Looking through crystals of two elements for the right minimum direct gap

Here is the search for a minimum direct gap of 3.4 eV, within 0.1 eV, among 11 crystals of two elements. Each candidate was calculated in turn with rVV10 in Quantum ESPRESSO 7.5. The crystal structures were relaxed with PBEsol before these calculations. Each candidate's mean atomic mass was known in advance:

```
candidate    structure  mean atomic mass (u)
CaC2               P-1                    21
HfO2          P4_2/mnm                    70
MgS           wurtzite                    28
MgSe          wurtzite                    52
Al2O3             R-3c                    20
SiO2                Cc                    20
Si3N4           P6_3/m                    20
GaAs       zinc blende                    72
Al2S3             R-3c                    30
MgC2            I4/mmm                    16
SrC2               P-1                    37
```

Earlier results for crystals of two elements show that those with a higher mean atomic mass mostly have a smaller minimum direct gap, so I used that to guide the choice.

Al2O3 came first and gave 6.2 eV. To bring the value down, I chose MgSe, with a higher mean atomic mass of 52 u, and it gave 2.5 eV. With the result too low, SrC2 came next because of its lower mean atomic mass (37 u). It gave 2.7 eV. The value was below the target. Going to a lower mean atomic mass meant MgS, at 28 u, which gave 3.3 eV. Since this is within the tolerance, this crystal is the answer, found after four runs.